Using PBE+D2 in Quantum ESPRESSO, I calculate the minimum direct gap of one candidate at a time, looking among 8 crystals of three elements for a value of 1.0 eV within 0.1 eV. The geometries come from an earlier relaxation with rev-vdW-DF2. The table shows the mean atomic mass, which is known for all candidates.

```
candidate  structure  mean atomic mass (u)
Mo2Te3Se        P3m1                 108.9
MnPS3           C2/m                  36.4
In2PCl         P-6m2                  74.0
AlBN2          P-62m                  16.5
Sc2TeSe2         R3m                  75.1
AlB2N3          Cmcm                  15.1
Sb2TeSe2         R3m                 105.8
Ga2PCl         P-6m2                  51.5
```

Earlier results for crystals of three elements show that those with a higher mean atomic mass mostly have a smaller minimum direct gap. I use this to guide the choice.

1. I start with Sb2TeSe2, which gives 0.3 eV.
2. Since the value falls short, I move to a lower mean atomic mass and choose Sc2TeSe2 (75.1 u). The result is 1.0 eV.

This is the crystal I was looking for, so the search ends here.